Out of 10 sheets that contain platinum, one with a band gap of 0.893 eV is sought, within 0.040 eV. Each candidate is calculated in turn with PBE+D3(BJ) in VASP. The table below gives the mean nearest-neighbour distance of every candidate, taken from earlier calculations.

| candidate | form | mean nearest-neighbour distance (Å) |
|---|---|---|
| PtSn2Se5S | single layer | 2.51 |
| Pt4Te2Se3S3 | single layer | 2.49 |
| HfPtTe2Se2 | 2 layers | 2.61 |
| Pt4TeSe4S3 | single layer | 2.46 |
| PtTeS | 3 layers | 2.55 |
| PtTeSe | turned 180°, Te over Se | 2.60 |
| Pt4TeSe7 | 2 layers | 2.54 |
| Pt2TeSe | parallel, Se over Pt | 2.53 |
| PtSe2 | 3 layers | 2.52 |
| PtSeS | parallel, Se over S | 2.44 |

In sheets that contain platinum, as earlier results show, the band gap mostly falls as the mean nearest-neighbour distance rises: a larger mean nearest-neighbour distance goes with a smaller band gap. This guides the search.

1. For a start, Pt4Te2Se3S3 is taken. Its band gap is 0.165 eV.
2. The result is below the target. A crystal with a smaller mean nearest-neighbour distance is next, PtSeS at 2.44 Å, and it gives 0.896 eV.

The result meets the target value 0.893 eV. This crystal is the one sought, found after two runs.